Adjusting the pressure to obtain the required shortest interatomic distance in CdTe (zinc blende)

This section determines, by PBEsol calculations in the unnamed code, the pressure that brings the shortest interatomic distance of CdTe (zinc blende) to 2.794 Å with a tolerance of 0.006 Å. It should be borne in mind that the workflow permits runs at 0, 0.7, 3 and 7.5 GPa alone.

A first calculation at 0 GPa returns 2.810 Å. The value so far is too high. Since pressure usually brings the atoms closer together, the next setting lies on the side this indicates, and 3 GPa gives 2.752 Å. Fitting a straight line to the last two results puts the target at roughly 0.83 GPa. The closest setting that can be used is 0.7 GPa, and it gives 2.795 Å. This is within tolerance of the target, so the search ends here.

For reference, the runs are summarised below in the sequence in which they were made.

```
pressure (GPa)  shortest distance (Å)
0                               2.810
3                               2.752
0.7                             2.795
```